## Finding the biaxial strain in the (0001) plane that gives SiO2 (P3_221) the in-plane stress I want

The question is at which biaxial strain in the (0001) plane the in-plane stress of SiO2 (P3_221) reaches -0.677 GPa, within 0.100 GPa, and LDA calculations in VASP are used to find it. We can run the calculation at -1.6, -0.8, +0.8 and +1.6 % and at no other setting.

The search begins at +0.8 %, which gives 0.624 GPa. At this point the result is too high. We know that more stretching needs more tensile stress, so the search moves to -1.6 %, and that run gives -1.407 GPa. Following a linear estimate based on the last two runs, the target lies near -0.74 %. The nearest available choice, -0.8 %, gives -0.688 GPa. That meets the target within the tolerance, so we can stop here.